The question addressed here is what share of C replaced by Ge gives C (diamond) a bulk modulus of 289.06 GPa, allowing a deviation of 20.00 GPa. It is answered by calculations with LDA in CP2K. The available settings are limited to 0, 25, 50, 87.5 and 100 %.

A first calculation at 50 % gives a value of 197.44 GPa. The value is too low. To establish which way to move, a further run is made at 87.5 %, with the result 88.95 GPa. The last two runs, joined by a straight line, point to approximately 18 %. At 25 %, the closest available setting, the value is 282.21 GPa. This value meets the target within the tolerance, and the search is therefore complete.

The following table gives all runs described above, in the order in which they were made.

```
share replaced (%)  bulk modulus (GPa)
50                              197.44
87.5                             88.95
25                              282.21
```